## Targeting a given minimum direct gap within crystals of space group Pa-3

The candidates are 12 crystals of space group Pa-3, and the target is a minimum direct gap of 2.533 eV, within 0.100 eV. Calculations with PBE in Quantum ESPRESSO treat them one at a time.

For each candidate, the formation energy is known from earlier calculations and appears in the following table.

| candidate | formation energy (eV/atom) |
|---|---|
| SnS2O6 | -1.215 |
| MgF2 | -3.462 |
| SrTe2 | -1.052 |
| GeO2 | -1.368 |
| ZrS2O6 | -1.884 |
| HfS2O6 | -1.925 |
| GaHO2 | -1.403 |
| ZnSe2 | -0.324 |
| FeS2 | -0.520 |
| CdSe2 | -0.332 |
| TiO2 | -2.809 |
| MgO2 | -1.679 |

Earlier results for crystals of space group Pa-3 show that those with a higher formation energy mostly have a smaller minimum direct gap, and this guides the choice of candidates. ZnSe2 comes first and gives 0.949 eV. This is too low, so a crystal with a lower formation energy is next: SnS2O6, with -1.215 eV/atom. It gives 1.953 eV. The last two results, taken along a straight line, suggest a formation energy of roughly -1.730 eV/atom. Among the candidates left, MgO2 with -1.679 eV/atom is the closest match and gives 3.912 eV. From a linear estimate, the target should correspond to a formation energy of about -1.352 eV/atom. Next is GeO2, whose formation energy of -1.368 eV/atom is nearest to that, giving 0.797 eV. A linear estimate from the last two results places the target near a formation energy of -1.541 eV/atom. The closest remaining candidate is GaHO2 (-1.403 eV/atom), which yields 2.480 eV. This crystal is the one sought, which ends the search after five runs.